Tuning the volume per atom of CoCuAu (P3m1) by pressure

Calculations with PBEsol in SIESTA were used to determine at which pressure the volume per atom of CoCuAu (P3m1) came to 12.753 Å³, within 0.030 Å³. Runs were possible at 0, 2.5, 5, 7.5 and 10 GPa and at no intermediate or further settings.

At 0 GPa, the first run gave 13.386 Å³. The result up to this point had been too high. As pressure lowers the volume per atom, 2.5 GPa lay on the side that should correct this, and it gave 13.207 Å³. A straight line through the last two runs reached the target at about 8.8 GPa. The nearest available setting was 10 GPa, which gave 12.751 Å³. That value was close enough to 12.753 Å³, and no further runs were made. In total the search took three runs.